Finding the biaxial strain in the (001) plane that gives MgHgS2 (P-4m2) the volume per atom we want

We run Quantum ESPRESSO with LDA on MgHgS2 (P-4m2) and change the biaxial strain in the (001) plane until the volume per atom lands on 23.22 Å³, within 0.01 Å³. Here the calculations cover -2, -1, 0, +1 and +2 % and no other settings.

Running first at -1 %, we get 23.00 Å³.

Right now we are too low. Here the physics helps: stretching a crystal usually gives it more volume. That points us to 0 %, which gives 23.10 Å³.

If we draw a straight line through the last two points, it reaches the target near +1.2 %. We run the closest available setting, +1 %, and get 23.18 Å³.

The last step helps but doesn't reach the target, so we continue to +2 %. That gives 23.24 Å³.

No setting does the job. The neighbours +1 % and +2 % bracket 23.22 Å³, but both miss the tolerance. Of the two, +2 % gets nearest, with 23.24 Å³. Interpolating linearly between them, we would hit 23.22 Å³ at about +1.7 %.